At which pressure does the isotopically pure lattice thermal conductivity at 300 K of C (diamond) come to 3014.4 W/(m K), within 20.0 W/(m K)? I settle this with PET-OMAD-S calculations in UPET 0.3.1. The protocol allows runs at 0, 5, 10, 15 and 20 GPa and at no other settings.

Run 1 is at 0 GPa. It gives 2652.8 W/(m K).

Because the starting setting was already at the edge of the range and its result was too low, the search can only move in one direction. I take 5 GPa and obtain 2773.1 W/(m K).

Drawing a straight line through the last two runs puts the target at roughly 15.0 GPa. I take 15 GPa, the nearest available, and get 3000.7 W/(m K).

This is within the tolerance, so I stop here.